We want to find the pressure at which Ba2ZnMoO6 (Fm-3m) has a minimum direct gap of 4.131 eV, to within 0.010 eV. The calculations use HSE06@PBE in GPAW 26.7.0. Before these calculations, the crystal structures were relaxed with a different method, PBE. Calculations can be done at 0, 4, 8, 12 and 16 GPa and at no other settings.

We start at 16 GPa and get 4.277 eV.

We started at the edge of the range and landed too high. From here the search can only go one way, so we try 12 GPa. This gives 4.233 eV.

Going by a straight line through the two latest runs, the target sits at about 2.7 GPa. We run at 4 GPa and obtain 4.138 eV.

This lands close enough to 4.131 eV, and we stop.